BaBiO3 (C2/m): the biaxial strain in the (100) plane that gives a chosen density

At which biaxial strain in the (100) plane does the density of BaBiO3 (C2/m) come to 7.37 g/cm³? The tolerance is 0.01 g/cm³. Runs are done with PBE in VASP 6.6.1. The available settings are 0, +1, +2 and +3 %. No others can be run.

At 0 %, the first calculation gives 7.67 g/cm³. Current value: too high. Since stretching a crystal usually lowers its density, the search moves toward +2 %. The run at +2 % gives 7.47 g/cm³. Drawing a straight line through the two latest runs points to about +3.0 %. So the next run is at +3 %, which gives 7.37 g/cm³. Target met: +3 % gives 7.37 g/cm³. Runs made: three runs.